**Searching among crystals of space group P-42m for a chosen elastic constant C33**

The search covers 9 crystals of space group P-42m, with the goal of an elastic constant C33 of 101.61 GPa within 20.00 GPa. One candidate at a time is calculated with PBE, run in the unnamed code. Earlier calculations provide the formation energy for every candidate. These values are collected in the following table.

```
candidate  formation energy (eV/atom)
ScAlIn2N4                      -0.627
ScAlB2N4                       -0.748
GeSnC14                         1.018
Ga2HgS4                        -0.540
Si14GeC                         0.081
Al4SbAs2P                      -0.407
Ga4SbAs2P                      -0.285
Li6WSiS8                       -0.990
Li6WSnS8                       -0.885
```

In earlier results for crystals of space group P-42m, candidates with a higher formation energy have mostly had a higher elastic constant C33. This is used here to narrow the choice.

1. The first candidate is Si14GeC, and its elastic constant C33 comes out as 161.18 GPa.
2. The value is above the target. The next candidate therefore has a lower formation energy: Al4SbAs2P, at -0.407 eV/atom, gives 100.19 GPa.

This crystal meets the requirement, and the search is complete after two runs.